The density of states near the Fermi level of 10 crystals that contain niobium is computed candidate by candidate at the r2SCAN level in VASP 6.6.1 until a value of 0.82 states/eV per atom within 0.02 states/eV per atom is obtained. The crystal structures were not relaxed in these calculations but taken from a prior relaxation with PBEsol.

The candidates are listed below together with their known mean atomic masses.

| candidate | mean atomic mass (u) |
|---|---|
| TaNb (Cmmm) | 136.9 |
| NbWC2 (Pmm2) | 75.2 |
| Zr3NbN4 (Cmmm) | 52.8 |
| Nb3VC2N2 (Cm) | 47.7 |
| NbVO4 (P-4m2) | 34.6 |
| TaNb2N3 (P-3m1) | 68.1 |
| SrCaNb2O6 (P4/mmm) | 41.0 |
| TiNbAl6 (C2/m) | 37.8 |
| HfTa2Nb2N5 (R-3m) | 79.6 |
| TaNbMo2 (P2/m) | 116.4 |

For crystals that contain niobium, it is known from earlier results that the density of states near the Fermi level is mostly higher where the mean atomic mass is higher. This relation is applied when candidates are chosen.

1. For Nb3VC2N2, chosen as the starting candidate, the density of states near the Fermi level is found to be 0.54 states/eV per atom.
2. The value falls short of the target, so a candidate with a higher mean atomic mass is chosen. For NbWC2 (75.2 u), 0.58 states/eV per atom is obtained.
3. Since this result is too low, a crystal with a higher mean atomic mass is selected next: TaNbMo2, with 116.4 u, which gives 0.63 states/eV per atom.
4. As the result is too low, TaNb is calculated next, its mean atomic mass of 136.9 u being higher. It yields 1.30 states/eV per atom.

The wanted crystal could not be located among the candidates examined. It is inferred from the results and the governing rule that its mean atomic mass lies between 116.4 u and 136.9 u, a range in which no untried candidate is found. Across the four runs performed, the closest value, 0.63 states/eV per atom, was computed for TaNbMo2.